PBEsol calculations in VASP are used to find, among 15 crystals that contain cadmium, one with an effective hole mass of 0.40 mₑ. A result within 0.03 mₑ counts as a match. Candidates are calculated one by one. Earlier calculations provide these values of the band gap:

```
candidate	structure	band gap (eV)
Zn6Cd6TeSe2S9	P31m	0.93
Zn2CdHgTe4	P-42m	0.41
CdSnO2	P2_1/m	0.45
Cd4TeSeS2	Cm	0.38
Zn3CdSeS3	R3m	1.43
Zn3CdTe2Se2	Pm	0.56
Mg2Cd4Se3S3	P3m1	1.08
CaMg2ZnCd2Se6	Cm	1.44
Cd5Se2S3	Cm	0.72
MgZn4CdS6	C2	1.99
CdPb3Se4	R-3m	0.33
CdAgPO4	Cmcm	0.90
CdHgPbTe2Se	Cm	0.59
Zn3CdTe2SeS	Amm2	0.71
Sc4ZnCdO8	F-43m	2.98
```

Within crystals that contain cadmium, the effective hole mass is mostly larger where the band gap is larger. Earlier results show this trend. It guides which candidate comes next.

Cd5Se2S3 is calculated first. It gives 0.23 mₑ. The value falls short. Moving to a larger band gap, the next candidate is Zn6Cd6TeSe2S9 (0.93 eV). It gives 0.30 mₑ. A linear estimate from the last two results gives a band gap of about 1.23 eV. The closest remaining candidate is Mg2Cd4Se3S3, at 1.08 eV. The result is 0.40 mₑ. The crystal meets the target. No further candidates are needed.